Among 9 films with (110) faces, one with an electron affinity of 1.95 eV is wanted. Results within 0.10 eV count as a match. The electron affinity comes from PBE+D3(BJ) calculations in SIESTA, done for one candidate after another.

Earlier calculations provide the band gap of all candidates. These values are listed below.

| candidate | crystal structure | film | band gap (eV) |
|---|---|---|---|
| SnC(110) | zinc blende | 3.6 Å, H-capped | 3.042 |
| Rb2KCl3(110) | – | 8 Å, Rb at the surface | 4.692 |
| InP(110) | zinc blende | 8.3 Å | 1.375 |
| Ba2AgSb(110) | Heusler | 14.8 Å | 0.208 |
| KCl(110) | – | 8 Å, K at the surface | 4.542 |
| CaGeN2(110) | I-42d | 5.7 Å | 1.587 |
| KNa2Cl3(110) | – | 8 Å, Na at the surface | 3.507 |
| AlP(110) | zinc blende | 5.8 Å | 0.427 |
| Li2O(110) | antifluorite | 4.9 Å | 3.175 |

We use a trend to guide the search. For films with (110) faces, earlier results link a larger band gap to a smaller electron affinity in most cases.

1. The first crystal to be calculated is Ba2AgSb(110). It gives 2.15 eV.
2. Since the value is too high, the search moves to a larger band gap. The next candidate is InP(110), with 1.375 eV. It gives 3.70 eV.
3. With InP(110), the search moved in the wrong direction. This goes against the rule of thumb. Other things besides the band gap must matter. The next step follows. Since the value is too high, the search moves to a larger band gap. The next candidate is Li2O(110), with 3.175 eV. It gives 1.49 eV.
4. From the last two results, a straight line points to a band gap near 2.800 eV. Among those left, SnC(110) has the closest value, 3.042 eV. The calculation gives 1.96 eV.

This crystal meets the target. No further candidates need to be checked.